The aim here is to find the pressure at which NbAlO4 (P-4m2) attains a mean nearest-neighbour distance of 1.898 Å, to within 0.001 Å. The answer comes from calculations with PBE, run in VASP 6.6.1. Calculations are available only at the following settings: 0, 5, 10 and 20 GPa.

An initial run is made at 20 GPa, and it gives 1.883 Å.

It is well established that pressure usually brings the atoms closer together. As the current result was too low, the setting 10 GPa was the sensible next choice, and it returned 1.895 Å.

The change was in the right sense but too small, and the search proceeds further, to 0 GPa, where the result is 1.909 Å.

The target lies between the results at 0 GPa and 10 GPa, so the next run is at 5 GPa, between the two. It gives 1.902 Å.

None of the available settings reproduces 1.898 Å within the tolerance. The two adjacent settings 5 GPa and 10 GPa give results on either side of it. The closest is 10 GPa, at 1.895 Å, while a straight line drawn between the two results crosses the target at approximately 7.9 GPa.